A crystal with a specified formation energy from among crystals that contain nitrogen

We sought which of 11 crystals that contain nitrogen has a formation energy of -1.282 eV/atom, within 0.080 eV/atom, calculating the formation energy one candidate at a time with PBEsol in SIESTA. From earlier calculations, the volume per atom is available for all candidates. These values are listed below.

| candidate | structure | volume per atom (Å³) |
|---|---|---|
| Ga4InSb3N2 | R3m | 22.543 |
| YHfN2 | P4/mmm | 12.684 |
| Zr5CN4 | R-3m | 12.066 |
| YInN2 | R-3m | 13.561 |
| ScAl2InN4 | R3m | 10.211 |
| Ti2N | rutile | 12.124 |
| CaZn2SbN | Pmmm | 17.461 |
| GaIn3AsN3 | Pm | 17.266 |
| AlGa3P2N2 | Cmm2 | 15.481 |
| BaCdC2S2N2Cl2 | Pm | 21.455 |
| Zr2CN | R-3m | 12.360 |

The choice among the candidates is guided by earlier results for crystals that contain nitrogen, in which a larger volume per atom mostly came with a higher formation energy.

1. We began with AlGa3P2N2, whose formation energy comes out as -0.454 eV/atom.
2. Being too high, this led us to a candidate with a smaller volume per atom, namely ScAl2InN4 (10.211 Å³), for which the calculation gives -1.240 eV/atom.

This crystal is therefore the one that was looked for, and the search ends after two runs.